This page follows a search among 16 crystals that contain copper for a formation energy of −2.4529 eV/atom, within 0.0800 eV/atom. Each candidate gets its own PBEsol calculation in Quantum ESPRESSO. The following table gives the mean nearest-neighbour distance of the candidates, taken from earlier calculations.

| candidate | structure | mean nearest-neighbour distance (Å) |
|---|---|---|
| ScGa2Cu3O6 | C2/m | 1.88 |
| Al3Cu | P-3m1 | 2.64 |
| Al2Cu | I4/mcm | 2.51 |
| Cu2AuSn | Cmcm | 2.68 |
| GaCuSO | P3m1 | 2.10 |
| Co2NiCu3 | P-3m1 | 2.40 |
| CoCuMo2 | P4/mmm | 2.59 |
| CuAuSn2 | P3m1 | 2.65 |
| CuScO2 | P6_3/mmc | 1.89 |
| InCuW2O8 | C2/c | 1.90 |
| Al2CuAg2 | R3m | 2.64 |
| Al3Cu4 | I4/mmm | 2.51 |
| ZnCu2GeSe2S2 | C2 | 2.29 |
| Al2CuAgCl8 | P-4 | 2.20 |
| CuSn4 | Ccce | 2.75 |
| Y4CuIr3 | Im-3m | 2.94 |

Among crystals that contain copper, a larger mean nearest-neighbour distance mostly goes with a higher formation energy, according to earlier results. This guides which candidate we try. Our first calculation, for CuSn4, yields −0.0253 eV/atom. Since the value is too high, we try CuScO2, which has a smaller mean nearest-neighbour distance (1.89 Å). It gives −2.4294 eV/atom. So this crystal is the one we look for, found after two runs.